Which of 11 crystals of space group R-3m that contain oxygen has a minimum direct gap of 8.34 eV, within 0.20 eV? We calculate the minimum direct gap for one candidate at a time, using HSEsol in the unnamed plane-wave code. The crystal structures were relaxed beforehand with PBEsol, a different method from the one used for these values.

We start from what is known. The following table lists the mean atomic mass of each candidate.

| candidate | mean atomic mass (u) |
|---|---|
| Mg3Zn2O5 | 28.37 |
| InAgO2 | 63.67 |
| LiCoO2 | 24.47 |
| NaAlO2 | 20.49 |
| ZrHfO4 | 55.62 |
| Zr4HfO10 | 46.89 |
| NaCoO2 | 28.48 |
| Mg3ZnO4 | 25.29 |
| MgZnO2 | 30.42 |
| LiAlO2 | 16.48 |
| InCuO2 | 52.59 |

We can make use of earlier results for crystals of space group R-3m that contain oxygen. In those, the mean atomic mass and the minimum direct gap mostly move in opposite directions, so a higher mean atomic mass points to a smaller minimum direct gap. We start the search with LiCoO2 and obtain 4.19 eV. That is too low, so next we pick a crystal with a lower mean atomic mass: LiAlO2, at 16.48 u. It gives 8.36 eV. That value is near enough to the target, and we stop here with this crystal.